# Dependence of the lattice parameter a of ZnPbTe2 (P-6m2) on pressure

We determine the pressure at which the lattice parameter a of ZnPbTe2 (P-6m2) reaches 4.2516 Å, within 0.0040 Å, using PET-OMat-S+D3(BJ) calculations in UPET 0.3.1. Calculations are available only at 0, 0.5, 1, 1.5 and 2 GPa.

A first run at 0 GPa returns 4.3119 Å.

The value so far is too high. Since pressure usually shortens the lattice parameters, the next run used 0.5 GPa, which gave 4.2908 Å.

Drawing a straight line through the last two results gives about 1.43 GPa for the target. At 1.5 GPa, the nearest setting available, the result is 4.2511 Å.

The target of 4.2516 Å is thus met within the tolerance, and the search stops here.